We want to find the biaxial strain in the (0001) plane at which the volume per atom of ZrCdAu6Se6 (R3) reaches 24.326 Å³, within 0.050 Å³. To answer this, we run PBEsol calculations in VASP 6.6.1. Calculations can be run only at the settings -0.75, 0, +0.75 and +1.5 %.

We begin at -0.75 %, which gives 23.982 Å³.

The result is too low. Physics helps with the next choice here: stretching a crystal usually gives it more volume. Following this, we move to +0.75 %, which gives 24.460 Å³.

A linear estimate from the last two runs points to about +0.33 %. The nearest setting we can use is 0 %, and it gives 24.234 Å³.

No available setting meets the target of 24.326 Å³. It lies between the results for the neighbouring settings 0 % and +0.75 %, yet both miss it by more than the tolerance. The best we can offer is 0 %, which gives 24.234 Å³, and a linear interpolation puts the target at roughly +0.31 %.